### Determination of the thickness of a film with (110) faces that gives CdO (zinc blende) the required band gap

The aim is to find the thickness of a film with (110) faces at which the band gap of CdO (zinc blende) reaches 0.831 eV, within 0.020 eV. This is determined by calculations with PBE in VASP. Runs can be carried out at 5.5, 7.3, 9.1 and 10.9 Å only.

Starting at 10.9 Å, the value obtained is 0.484 eV.

At the extreme setting used first, the computed value is too low. The remaining settings lie on a single side, and 9.1 Å is taken next. It gives 0.560 eV.

The direction of the last step was correct, though the target was not yet reached. A run at 5.5 Å, further along, yields 0.835 eV.

This is sufficiently close to 0.831 eV, and the search concludes at this point.